Task: find the biaxial strain in the (010) plane at which WMo3S8 (Pmm2) has an effective hole mass of 0.650 mₑ (tolerance 0.005 mₑ). Calculations are run with r2SCAN+rVV10 in VASP 6.6.1. Calculations can be carried out at 0, +1, +2 and +3 % and at no other settings.

At +1 %, 0.685 mₑ is obtained. This is too high. The direction is not known from one run, so a second run is made at +2 %. It gives 0.652 mₑ. This is within the tolerance, and the search ends.